This search finds the biaxial strain in the (0001) plane that gives SnS2 (CdI2 type) a mean nearest-neighbour distance of 2.580 Å, within 0.001 Å. Each run is a PBEsol+D3 calculation in GPAW. The accessible settings are limited to -0.8, 0, +0.8 and +1.6 %.

The first run, at 0 %, gives 2.564 Å. The value so far is too low. Since stretching a crystal usually moves its atoms apart, the next run uses +0.8 %, which gives 2.572 Å. Drawing a straight line through the last two points puts the target near +1.60 %. At +1.6 %, the nearest available setting, the value is 2.580 Å. This matches the target within the tolerance. The search ends here, after three runs.